This search varies the biaxial strain in its plane for SnS2 (single layer). The target electron affinity is 5.01 eV, within 0.01 eV. Each run is a calculation with HSE06@PBE in GPAW. The structures used here come from a relaxation with r2SCAN. That step came first. The available settings are 0, +1.5, +3 and +4.5 %. No other setting can be run.

The first run, at +4.5 %, gives 5.14 eV. The first run used a setting at one end of the range. Its value was too high. Only settings on one side remain. The next run uses +1.5 %. It gives 5.01 eV. This matches 5.01 eV within the tolerance. The search stops after two runs.